We want to find the strain along [110] under uniaxial stress at which ZrO2 (P4_2/nmc) has a minimum optical phonon frequency of 63.74 cm⁻¹, allowing 1.00 cm⁻¹ either way. Each run is a calculation with PBE in the unnamed code. Runs are available at -0.5, 0, +0.5 and +1 % and at no other settings.

To begin, we try 0 %. The result is 72.33 cm⁻¹. Since the value is too high and one run gives no direction, we probe at −0.5 %. This gives 75.51 cm⁻¹. From a linear estimate through the last two runs we get about +1.35 %, so we run at the nearest available setting, +1 %. It gives 61.02 cm⁻¹. The straight line through our last two points crosses the target near +0.72 %. Running at +0.5 %, the closest setting, gives 67.06 cm⁻¹. None of the available settings gives a result within the tolerance. The target of 63.74 cm⁻¹ falls between the results for +0.5 % and +1 %, which are neighbours. The closest is +1 %, with 61.02 cm⁻¹. Linear interpolation between the two results suggests the target would be met at about +0.77 %.